Which of these 11 crystals of space group F-43m has a transverse speed of sound of 2.61 km/s, within 0.09 km/s? We calculate the transverse speed of sound one candidate at a time with PBEsol in VASP 6.6.1.

Here is the mean atomic mass of each candidate, which we already know:

```
candidate,mean atomic mass (u)
MgZnAl4Te8,87.03
MgZnAl4Se8,59.24
TiCu4Ir,82.38
MgIn4CdO8,51.71
MgZnAl4S8,32.44
NbFeCoSi,58.94
SrTiGaIr,99.36
Li2AlRu,35.48
MgZnAl4O8,23.26
MgZrGaRu,71.58
CsKPdF6,43.60
```

In earlier results for crystals of space group F-43m, those with a higher mean atomic mass have tended to show a lower transverse speed of sound, and we use that to choose the next candidate.

1. We began with SrTiGaIr, whose transverse speed of sound comes out at 1.24 km/s.
2. That is too low, so we moved to a crystal with a lower mean atomic mass: MgZrGaRu, at 71.58 u. It gives 2.40 km/s.
3. A straight line through the last two results puts the target at a mean atomic mass of about 66.55 u. Of the candidates left, MgZnAl4Se8 comes closest, with 59.24 u, and it gives 2.60 km/s.

That matches the target of 2.61 km/s, so this crystal is our answer and the search is done.